**Finding a suitable gap between filled and empty levels among carbon-doped crystals that contain germanium**

The task was to find which of 13 carbon-doped crystals that contain germanium had a gap between filled and empty levels of 0.26 eV, within 0.03 eV. The gap between filled and empty levels was calculated with PBE in VASP 6.6.1 for one candidate at a time. The table below lists the change in volume per atom of each candidate, taken from earlier calculations.

```
candidate	crystal structure	defect	change in volume (%)
GeSn2N4	Pm	C-doped, cell of 28 atoms	2.12
Si5Ge	P3m1	C-doped, cell of 36 atoms	-3.75
Ge3N4	I-43d	C-doped, cell of 28 atoms	1.05
Mg2SiGeN4	Pc	C-doped, cell of 32 atoms	1.18
Zr3Ge3N8	R3	C-doped, cell of 28 atoms	1.55
Si5GeN8	Cc	C-doped, cell of 28 atoms	1.21
Si4GeSnN8	Pm	C-doped, cell of 28 atoms	1.68
Ge	diamond	C-doped, cell of 32 atoms	-3.94
Si3Ge3N8	R-3m	C-doped, cell of 28 atoms	1.05
SiGe5N8	R-3m	C-doped, cell of 28 atoms	0.96
SiGe	zinc blende	C-doped, cell of 32 atoms	-3.28
Si13Ge3	R3m	C-doped, cell of 32 atoms	-3.86
Ge2SiN4	I-42d	C-doped, cell of 28 atoms	1.10
```

Earlier results showed a trend for carbon-doped crystals that contain germanium: those with a larger change in volume per atom mostly had a larger gap between filled and empty levels. This guided which candidate was tried.

First, C-doped Mg2SiGeN4 was calculated, giving a gap between filled and empty levels of 0.81 eV.

Because the result was too high, the search turned to a smaller change in volume per atom. C-doped SiGe, with a change in volume per atom of -3.28 %, gave 0.26 eV.

This crystal was therefore the one sought, found after two runs.